**On the pressure required for a target mean nearest-neighbour distance in GaCo2Sn (P4/mmm)**

Calculations with PBE in GPAW serve to establish the pressure at which GaCo2Sn (P4/mmm) attains a mean nearest-neighbour distance of 2.5765 Å, within 0.0020 Å. The available runs are restricted to the settings 0, 3, 6 and 9 GPa.

The initial run is made at 0 GPa and gives 2.5929 Å. The last value was too high. Because pressure usually brings the atoms closer together, the search continued at 6 GPa, where the value is 2.5610 Å. A linear estimate from the last two runs places the target near 3.1 GPa. The closest setting available, 3 GPa, yields 2.5761 Å. This meets the target within the tolerance, and the search is concluded.